## The maximum zone-centre phonon frequency without LO shift of crystals that contain chlorine and a search for a set value

We search 12 crystals that contain chlorine for a maximum zone-centre phonon frequency without LO shift of 224 cm⁻¹, allowing 20 cm⁻¹. One candidate at a time is calculated with PET-MAD-S 1.6 in UPET.

The volume per atom of every candidate is already known from earlier calculations. The table lists these values.

| candidate | volume per atom (Å³) |
|---|---|
| Ag5Cl4F (I4/mmm) | 21.5 |
| CaMgNCl (I-4m2) | 17.1 |
| Cs2BaSnBr2Cl4 (I4/mmm) | 40.5 |
| K5Br2Cl3 (C2/m) | 33.0 |
| RbBr2Cl (P4/mmm) | 43.2 |
| K2AuAsCl6 (Fm-3m) | 26.9 |
| Ta2PN2Cl (Pc) | 14.3 |
| Cs3BrCl2 (P-6m2) | 44.3 |
| BaHfNCl (R3m) | 19.9 |
| Zn3Sb2S2Cl8 (C2/m) | 24.2 |
| Ca5Br8Cl2 (P4/n) | 27.6 |
| Hf2Pb2P3Cl3 (P-6m2) | 23.2 |

Earlier results hold a useful trend for crystals that contain chlorine. Their maximum zone-centre phonon frequencies without LO shift mostly fall as their volumes per atom rise, so a larger volume per atom points to a lower maximum zone-centre phonon frequency without LO shift, and this guides the choice. First comes Hf2Pb2P3Cl3, whose maximum zone-centre phonon frequency without LO shift is 321 cm⁻¹. The result is too high. With a larger volume per atom of 27.6 Å³, Ca5Br8Cl2 is next and gives 230 cm⁻¹. This crystal is the one sought, and the search ends.